The question was which of 14 crystals that contain molybdenum has a density of states near the Fermi level of 0.276 states/eV per atom, within 0.020 states/eV per atom. We calculated the density of states near the Fermi level for one candidate at a time with r2SCAN in VASP. All calculations started from structures that had been relaxed with PBEsol. The mean atomic mass was already known for every candidate and is listed below.

```
candidate,mean atomic mass (u)
ZrTiMoN3 (I4mm),46
NbMoN2 (I4_1/amd),54
Zr2Mo2C3N (R-3m),53
NiMo2 (fluorite),84
WMo3 (P2/m),118
NbMoO5 (I4mm),38
VMo2N (P6_3/mmc),64
Ta2WMo2 (Fmmm),148
TaMoN2 (P3m1),76
HfTi2MoN4 (P4/mmm),53
Ta2WMo2 (I4mm),148
NbWMoSi6 (Fmm2),60
CoPtMo2Si2 (R-3m),84
Nb2Mo (Fmmm),94
```

The choice followed earlier results for crystals that contain molybdenum, in which a higher mean atomic mass was mostly accompanied by a higher density of states near the Fermi level. First calculated was NiMo2, with a density of states near the Fermi level of 1.195 states/eV per atom. This was too high, so a crystal with a lower mean atomic mass came next: NbMoO5, whose mean atomic mass is 38 u. It gave 0.279 states/eV per atom. This crystal met 0.276 states/eV per atom, which ended the search after two runs.